Using PBEsol in Quantum ESPRESSO 7.5, we look for the biaxial strain in the (010) plane that brings the Fermi velocity of FeCoNi2 (Cmmm) to 3.043 ×10⁵ m/s, within 0.010 ×10⁵ m/s. What we have to work with is a fixed set of settings, namely -0.5, 0, +0.5 and +1 %.

Our opening run at -0.5 % yields 3.243 ×10⁵ m/s.

The first run lay at the limit of the available settings, and its value is too high. Of the settings left, 0 % is taken next. The result is 3.169 ×10⁵ m/s.

Drawing a straight line through the last two points puts the target near +0.85 %, so we go to +1 %, the closest available setting, and get 3.037 ×10⁵ m/s.

That result is within the tolerance, and the search ends.